Finding the share of Hf replaced by Y that gives HfO2 (Pca2_1) a target maximum gap near the Fermi level

This workflow looks for the share of Hf replaced by Y that brings the maximum gap near the Fermi level of HfO2 (Pca2_1) to 4.973 eV, with a tolerance of 0.020 eV. The calculations use r2SCAN+D3(BJ) in the unnamed code. Calculations are possible at 0, 6.25, 12.5 and 25 %. Settings in between these values are not covered.

A first run is made at 12.5 %. It gives 4.805 eV. This is below the target, and a single run does not show which way to move, so a second run is made at 0 %. It gives 4.962 eV. With this result inside the tolerance, the workflow stops, having used two runs in total.